This search concerned the pressure needed for TaNbC2 (P-6m2) to reach a lattice parameter c of 5.3269 Å, within 0.0050 Å. The lattice parameter c was calculated with MS0, using VASP 6.6.1. The calculations were restricted to the settings 0, 5, 10 and 20 GPa, and no other values were accessible.

A first run was made at 5 GPa and gave 5.3116 Å.

The result up to this point had been too low. As pressure usually shortens the lattice parameters, 0 GPa lay on the side that should correct this, and it gave 5.3374 Å. Although the target of 5.3269 Å fell between the results for the neighbouring settings 0 GPa and 5 GPa, both missed it by more than the tolerance. The best of them was 0 GPa, which gave 5.3374 Å. A linear estimate put the target at about 2.0 GPa.